**The share of Zr replaced by V at which ZrB2 (P6/mmm) attains a given longitudinal speed of sound**

The task is to find the share of Zr replaced by V that brings the longitudinal speed of sound of ZrB2 (P6/mmm) to 11.062 km/s, within 0.070 km/s, with PBEsol calculations in VASP. Runs could be performed at 0, 33.3, 66.7 and 100 % and at no other settings.

The search starts at 33.3 %, which gives 9.756 km/s. This is too low, and a single run does not show which way to go, so a second run is made at 66.7 %. It gives 10.137 km/s. The target lies further on, and the run at 100 % yields 11.094 km/s. With this value inside the tolerance, no further runs are needed. By interpolation between the runs, the setting for exactly 11.062 km/s is about 98.9 %.